Which of 14 crystals that contain calcium has a volume per atom of 18.27 Å³, to within 0.60 Å³? To answer this, the volume per atom is calculated candidate by candidate with SevenNet-0, using SevenNet. To guide the search, we use the mean atomic mass, which is known for each candidate and is shown below.

```
candidate             mean atomic mass (u)
CaAl2SnO6 (R-3)                      30.87
Sr3CaHF7 (Amm2)                      36.41
Ca4Sb2O (I4/mmm)                     59.98
SrCaRu2O6 (Amm2)                     42.58
CaZr2PbO6 (Amm2)                     52.57
Sr2Ca2As2O (Imm2)                    60.18
BaCaPt3O8 (R3m)                      68.51
CaZrNbPbO6 (F-43m)                   52.74
SrCaCu2Bi4 (P4mm)                   136.34
Ca4BiSbO (Cmcm)                      72.44
Ca2VNiO6 (P4/mmm)                    28.58
Ba2SrCaCu4Bi4 (C2/m)                124.37
Ba3SrCa2O6 (P-62m)                   56.31
Ca2NbFeO6 (P4/mmm)                   32.49
```

Since earlier results for crystals that contain calcium show a larger volume per atom mostly accompanying a higher mean atomic mass, this relation serves as a guide in the search.

We begin with CaZr2PbO6, and the calculation gives 14.53 Å³. Since the result lies below the target, we turn to a crystal with a higher mean atomic mass, namely Ca4BiSbO at 72.44 u. It gives 26.57 Å³. From the last two results on a straight line, the target lies at about 58.74 u in mean atomic mass. The run on Ca4Sb2O (59.98 u) gives 25.99 Å³. Because the last result is too high, we move to CaZrNbPbO6, whose mean atomic mass of 52.74 u is lower. The calculation yields 14.14 Å³. By a straight line through the last two results, the target lies near a mean atomic mass of 55.26 u. Ba3SrCa2O6 comes closest among the rest (56.31 u) and gives 18.46 Å³. With this value inside the tolerance, the crystal sought has been found, and the search ends after five runs.